For ScAl (CsCl type), the strain normal to the plane should be −3.40 %, within 0.40 %. Which biaxial strain in the (001) plane gives this? PBEsol calculations in VASP are used to find out. The choice of setting is limited to -2.4, -1.2, +1.2 and +2.4 %.

We begin at −1.2 % and get 1.91 %. At this point the value is too high. The next setting follows from a known fact: a crystal that is stretched in a plane usually gets thinner across it. So we take +2.4 %. This gives −3.14 %. −3.14 % at +2.4 % meets the target. Done after two runs.